Out of 13 crystals of three elements, we want the one with a mean nearest-neighbour distance of 2.6569 Å, give or take 0.0300 Å. Each candidate gets its own MACE-MPA-0 run in MACE.

Here's the mean atomic mass of each candidate. That part is known already.

| candidate | mean atomic mass (u) |
|---|---|
| Fe6CoPd5 (P4/mmm) | 77.18 |
| Ta6RhIr (Pm-3) | 172.60 |
| TaSiP (P4/nmm) | 80.00 |
| Zn2CdSe3 (Imm2) | 80.01 |
| GeSn5N8 (Pm) | 55.59 |
| MgSnO3 (Pca2_1) | 38.20 |
| TaNbO5 (Cm) | 50.55 |
| HfNb2O6 (I4/mmm) | 51.14 |
| Ti4TeS3 (P-6m2) | 51.91 |
| FePtB (Fmmm) | 87.25 |
| GeSn3C2 (Cm) | 75.46 |
| PdRu3Si4 (Amm2) | 65.25 |
| CrWO6 (Pmma) | 41.48 |

We look at earlier results for crystals of three elements. Those with a higher mean atomic mass mostly show a larger mean nearest-neighbour distance. So we choose with that in mind.

1. Let's begin with FePtB. We get 2.2670 Å.
2. Too low. So next we want a higher mean atomic mass. That's Ta6RhIr, at 172.60 u. It gives 2.6406 Å.

That is within the tolerance of the target. So we have found it, after two runs.